Search among 8 point defects in crystals that contain nitrogen for a substitution energy of 1.30 eV, within 0.10 eV. Method: PET-OMat-S in UPET, one candidate per run. Change in volume per atom from earlier calculations, by candidate:

| candidate | crystal structure | defect | change in volume (%) |
|---|---|---|---|
| TaNb4N5 | P-6m2 | S-doped, cell of 40 atoms | 2.107 |
| SiGeN2O | P2_1 | Sb-doped, cell of 30 atoms | 2.798 |
| Zr2InN | P6_3/mmc | C-doped, cell of 32 atoms | 0.534 |
| TaNbN2 | P-6m2 | B-doped, cell of 36 atoms | 0.620 |
| BN | zinc blende | P-doped, cell of 54 atoms | 3.420 |
| Hf5TiN6 | P-3m1 | Zr-doped, cell of 48 atoms | 0.159 |
| YSc2AlN4 | P2/m | Zr-doped, cell of 32 atoms | -1.586 |
| HfTaCN | Cm | Mo-doped, cell of 24 atoms | -1.764 |

Earlier results for point defects in crystals that contain nitrogen show that those with a larger change in volume per atom mostly have a higher substitution energy. This guides the choice of candidates.

Starting with B-doped TaNbN2, the calculation gives 1.60 eV.

Above target. Zr-doped Hf5TiN6, whose change in volume per atom is smaller at 0.159 %, gives 0.02 eV.

Linear estimate: target at change in volume per atom ≈ 0.532 %. The closest remaining candidate, C-doped Zr2InN at 0.534 %, gives 1.32 eV.

This crystal is the one sought. Search complete.